For Zn2SeS (P3m1), the minimum direct gap is to be brought to 1.358 eV, within 0.008 eV, by choice of strain along [0001] under uniaxial stress. Each run is a calculation with LDA in FLEUR. The crystal structures had been relaxed with PBEsol beforehand. Runs can be carried out at -2.25, -1.5, -0.75 and 0 % and at no other setting.

At 0 %, the first run yields 1.342 eV. The first run used a setting at one end of the range, and its value was too low. Only settings on one side remain, so the next run uses −1.5 %. It gives 1.418 eV. Target bracketed by −1.5 % and 0 %. Next run at −0.75 %: 1.382 eV. Between −0.75 % and 0 % there is no further setting, and the target 1.358 eV falls between their results. Neither is within the tolerance. The best available setting is 0 %, which gives 1.342 eV. Interpolating linearly gives an estimate of about −0.30 %.

All runs are summarised below, in the order of execution.

| strain (%) | minimum direct gap (eV) |
|---|---|
| 0 | 1.342 |
| −1.5 | 1.418 |
| −0.75 | 1.382 |